Which of 12 crystals of four elements has a shear modulus of 167.4 GPa, within 6.0 GPa? The shear modulus is calculated for one candidate at a time, with PET-OMat-S in UPET 0.3.1.

Known volumes per atom from earlier calculations, listed by candidate:

```
candidate    structure  volume per atom (Å³)
Sr2ZrNbO6       P4/mmm                14.132
HfTi2W3N6         P3m1                10.337
InAu2SnSb         P3m1                25.223
Ni2Cu3AgSn2       Pmm2                14.677
LiAl2AgTe4         I-4                30.992
Al5GaSb3P3          Cm                25.348
MnFeCo2Ni4       P-4m2                11.105
Ta2NbCN2          Amm2                11.773
AlGa3BiAs3          Pm                26.077
ZrWSi2Ge2         Amm2                15.909
Al4As2PN            Cm                18.912
Ga4SbAs2P          R3m                24.558
```

Earlier results for crystals of four elements show a trend. Those with a larger volume per atom mostly have a lower shear modulus. This guides the choice of the next candidate.

First: AlGa3BiAs3. Result: 31.7 GPa.

The result is below the target. HfTi2W3N6 has a smaller volume per atom (10.337 Å³) and is tried next. It gives 185.6 GPa.

Linear estimate: volume per atom about 12.198 Å³. Closest left: Ta2NbCN2, at 11.773 Å³. Value: 168.9 GPa.

The target was 167.4 GPa. This crystal meets it. No further candidates are needed.